Screening crystals that contain titanium for a target Young's modulus

Which of these 14 crystals that contain titanium has a Young's modulus of 189.9 GPa, within 20.0 GPa? I calculated the Young's modulus one candidate at a time with PBEsol in Quantum ESPRESSO. Here is the formation energy for each candidate, taken from earlier calculations.

```
candidate	structure	formation energy (eV/atom)
TiNbC	R3m	-0.607
KLaTi2O6	P4/mmm	-3.172
HfTi2N3	P-3m1	-1.932
TiVC2	P4/mmm	-0.718
HfTi2N3	I4/mmm	-1.934
Ti2TaSi6	C222	-0.649
TiW2	I4/mmm	-0.061
TiMo3	Pm-3n	0.000
TiTaNb2	Heusler	0.034
TiMo3	P4/mmm	-0.115
TiZnN2	I-42d	-0.959
Zr2HfTiN4	P4/mmm	-1.921
ZrTi3N4	Pm-3m	-1.890
TiMo	CsCl type	-0.041
```

Guide for the choice: in earlier results for crystals that contain titanium, those with a higher formation energy mostly have a lower Young's modulus.

HfTi2N3 (I4/mmm) goes first and comes out at 451.8 GPa.

The result is above the target, so the next candidate should have a higher formation energy. TiMo3 (P4/mmm) has -0.115 eV/atom and comes out at 217.2 GPa.

That's too high, so next is a crystal with a higher formation energy: TiTaNb2, at 0.034 eV/atom. It gives 77.0 GPa.

That's too low, so next is a crystal with a lower formation energy: TiW2, at -0.061 eV/atom. It gives 178.0 GPa.

So this crystal is the one, and no further candidates need checking.